The task is to find, among 11 crystals of two elements, one with an elastic constant C33 of 92.37 GPa ± 8.00 GPa. The candidates are calculated one after another with PBEsol in Quantum ESPRESSO 7.5. Values of volume per atom, known from earlier calculations, are as follows for each candidate.

```
candidate,structure,volume per atom (Å³)
HfO2,I4_1/amd,13.92
Al3W2,I4/mmm,15.18
CdAs2,I4_122,24.71
Ta2Cu,P4/mmm,17.40
InN,wurtzite,15.40
NiSe,rock salt,14.71
CdO,wurtzite,16.22
B6Sb,R-3m,10.21
LiIr,WC type,13.13
MoN,wurtzite,11.51
AgAu,P4/mmm,16.74
```

For crystals of two elements, earlier results suggest that a larger volume per atom usually comes with a lower elastic constant C33, so the choice follows that trend.

We start with NiSe, which gives 160.72 GPa. Since the value exceeds the target, we turn to a crystal with a larger volume per atom, AgAu (16.74 Å³). Its result is 176.75 GPa. Against the rule of thumb, AgAu lies further from the target than the previous candidate. Factors other than the volume per atom also play a part. The search continues. A candidate with a larger volume per atom should bring the value down. The next one is Ta2Cu, whose volume per atom is 17.40 Å³, and it gives 256.24 GPa. The result for Ta2Cu moved away from the target, contrary to the rule of thumb. The volume per atom is therefore not all that determines the result. The search continues. A candidate with a larger volume per atom should bring the value down. The next one is CdAs2, whose volume per atom is 24.71 Å³, and it gives 90.72 GPa. This crystal is the one sought, and the search ends.